Here it is shown how one of 12 crystals of two elements can be found with a density within 0.40 g/cm³ of 19.95 g/cm³. Each calculation is made with PBEsol in GPAW 26.7.0 and covers a single candidate. For all candidates, the mean atomic mass is known in advance. It is given in the table below.

\begin{tabular}{lr}
\hline
candidate & mean atomic mass (u) \\
\hline
CoSi2 (P6/mmm) & 38 \\
OsAs2 (Pnnm) & 113 \\
Cu3Pd (P4/mmm) & 74 \\
Te3Se (Im-3m) & 115 \\
Ta3Re7 (P3m1) & 185 \\
SO2 (P4\_12\_12) & 21 \\
SiP2 (Pa-3) & 30 \\
CuRu3 (Pmm2) & 92 \\
CsAu (CsCl type) & 165 \\
Fe3Ag (Cu3Au type) & 69 \\
Sc3Al (P6\_3/mmc) & 40 \\
CaIr2 (cubic Laves) & 142 \\
\hline
\end{tabular}

From earlier results it is known that, for crystals of two elements, the density is mostly higher when the mean atomic mass is higher. This rule, which is limited to crystals of two elements, is followed here.

1. First, SO2 is calculated, and a value of 1.74 g/cm³ is found.
2. The result lies below the target. For this reason Ta3Re7 is taken next, as its mean atomic mass is higher (185 u). A value of 19.71 g/cm³ is obtained.

Since the result is close enough to the target, 19.95 g/cm³, this crystal is taken as the answer.